# Searching among crystals that contain yttrium for a crystal with a chosen electronic permittivity

The aim is to find which of 9 crystals that contain yttrium has an electronic permittivity of 8.5, within 0.1, calculating one candidate at a time with PBE in VASP 6.6.1.

From earlier calculations, band gap is already known for each candidate:

```
candidate          band gap (eV)
YAsO4 (I4_1/amd)           3.679
YScAlInN4 (P2/m)           1.506
LaYAl2O6 (Imm2)            4.181
YGaPbO4 (I4mm)             1.595
YVO4 (I4_1/a)              2.686
Cs2YAgCl6 (Fm-3m)          3.702
YTaSi2O8 (I-4m2)           3.336
LaYScAlO6 (R3)             4.495
YGaH2O4 (Pm)               3.140
```

For crystals that contain yttrium, earlier results indicate that electronic permittivity mostly falls where band gap is larger. The search uses this to pick candidates.

The first candidate is LaYScAlO6, with an electronic permittivity of 4.6.

Since the result is too low, YGaPbO4 is chosen next for its smaller band gap of 1.595 eV, and it gives 5.9.

Too low. Next is YScAlInN4, whose band gap of 1.506 eV is smaller, with a result of 8.5.

That matches 8.5 closely enough, so the search stops after three runs.